### Finding a suitable mean nearest-neighbour distance among crystals of space group R3m

The question addressed here is which of 16 crystals of space group R3m reaches a mean nearest-neighbour distance of 2.44 Å, allowing a deviation of 0.03 Å. Candidates were calculated singly with PET-MAD-S 1.6+D3(BJ) in UPET.

The mean atomic mass is available for all candidates and is tabulated here.

| candidate | mean atomic mass (u) |
|---|---|
| Al3Ga2As5 | 59.5 |
| Mg2Zn3S5 | 40.5 |
| GaTe | 98.7 |
| GaTlGe2Te2 | 112.4 |
| In2SeS | 85.2 |
| Sb2Te2S | 106.2 |
| LuAgNF | 79.0 |
| Al2SbAs | 62.7 |
| Al2Ga5As5P2 | 59.9 |
| LiBiNF | 62.2 |
| ZnSe | 72.2 |
| SnC | 65.4 |
| MgTe | 76.0 |
| Ga8As5P3 | 64.1 |
| BiPTe2Se | 114.8 |
| Be2PI | 44.0 |

The selection is guided by earlier results for crystals of space group R3m: in these, a higher mean atomic mass mostly goes with a larger mean nearest-neighbour distance.

1. The value obtained for Ga8As5P3, the starting candidate, is 2.39 Å.
2. As the result falls short of the target, the search moves to a higher mean atomic mass. The next candidate, ZnSe (72.2 u), yields 2.44 Å.

ZnSe meets the target with 2.44 Å.